At which share of Bi replaced by Te does the lattice parameter b of NaLaMg4Bi4 (P2/m) come to 4.7839 Å, within 0.0008 Å? This is answered with calculations in UPET, using PET-MAD-S 1.6. The only settings that can be computed are 0, 6.25, 12.5 and 25 %.

The search starts at 12.5 %. The result is 4.7816 Å. This value is too low. One run does not show which way to go. A second run is therefore made at 0 %. It gives 4.7865 Å. The last two runs define a straight line. That line meets the target at about 6.6 %. The next run is at the nearest available setting, 6.25 %, and gives 4.7838 Å. That meets the target of 4.7839 Å. No further runs are needed.